Sought: a crystal among 12 crystals that contain scandium whose elastic constant C11 is 222.9 GPa, within 10.0 GPa. The elastic constant C11 is obtained with PET-OMat-S in UPET, for one candidate at a time. Listed below, for each candidate, is the formation energy as obtained in earlier calculations.

| candidate | formation energy (eV/atom) |
|---|---|
| ScNbPb4 (I422) | 0.03 |
| ScAl3C3 (P-6m2) | 0.20 |
| ScAuC (P6_3mc) | 0.08 |
| Sc2AlIn3N6 (P31m) | −0.76 |
| BaSc2Zr (P-6m2) | 0.27 |
| YSc3GaN5 (R3m) | −1.49 |
| ScN (zinc blende) | −1.67 |
| ScAuGe (half-Heusler) | −0.71 |
| Sc6AlGaC2 (P4/mmm) | −0.65 |
| Sc3AlCu2 (P4/mmm) | −0.34 |
| YSc3AlN5 (R3m) | −1.70 |
| ScMnCoMo (P4mm) | −0.06 |

Among crystals that contain scandium, a higher formation energy has mostly been found together with a lower elastic constant C11 in earlier results, and the selection was guided accordingly.

1. The search begins with Sc3AlCu2, which gives 114.7 GPa.
2. Since the value is too low, a candidate with a lower formation energy is chosen. YSc3GaN5 (−1.49 eV/atom) gives 346.6 GPa.
3. A straight line through the last two results puts the target at a formation energy of about −0.88 eV/atom. Of the remaining candidates, Sc2AlIn3N6 comes closest with −0.76 eV/atom, and it gives 222.8 GPa.

The target of 222.9 GPa is matched within the tolerance by this crystal, and the search was closed after three runs.